For NbAlO4 (P-4m2), we vary the pressure until the density matches 5.191 g/cm³ to within 0.010 g/cm³, calculated with PBE in CP2K 2026.2. The accessible settings are restricted to 0, 2, 4, 6 and 8 GPa.

Starting from 2 GPa, the calculation gives 5.102 g/cm³. The value obtained so far is too low. It is known that pressure raises the density, so the search moves to 6 GPa and obtains 5.213 g/cm³. With the target bracketed by 2 GPa and 6 GPa, the next run is at 4 GPa. It yields 5.159 g/cm³. The search ends without a matching setting. Adjacent settings 4 GPa and 6 GPa bracket the target of 5.191 g/cm³, yet both miss the tolerance. The nearer result belongs to 6 GPa (5.213 g/cm³), and interpolation gives an estimate of about 5.2 GPa.

Below, the runs appear in the order in which they were made.

| pressure (GPa) | density (g/cm³) |
|---|---|
| 2 | 5.102 |
| 6 | 5.213 |
| 4 | 5.159 |